A search among crystals that contain indium for a given band gap

The question is which of 10 crystals that contain indium has a band gap of 4.56 eV, within 0.08 eV. The band gap is calculated with PBE0@PBE in GPAW 26.7.0, one candidate at a time. The calculations start from structures relaxed earlier with PBEsol. The table gives the known mean atomic mass of each candidate.

| candidate | structure | mean atomic mass (u) |
|---|---|---|
| In2GeSnO6 | R3 | 51.70 |
| YAlInN3 | I4mm | 45.45 |
| AlGa2InS6 | Cm | 47.36 |
| RbInH8N4 | P4/n | 18.88 |
| Al5InSb4As2 | Cm | 73.88 |
| AlGaInSb2P | C222_1 | 81.00 |
| AlGaInN3 | Cc | 42.26 |
| Li2AlInTe4 | I-4 | 83.26 |
| AlIn2As2P | Cm | 72.91 |
| In2AsP | P-4m2 | 83.88 |

Since earlier results for crystals that contain indium mostly pair a higher mean atomic mass with a smaller band gap, the search is steered accordingly.

The search starts with In2GeSnO6, which gives 2.94 eV. This result is too low, so a crystal with a lower mean atomic mass is taken next: RbInH8N4, with a mean atomic mass of 18.88 u. It gives 4.57 eV. This crystal matches the target, and the search ends here.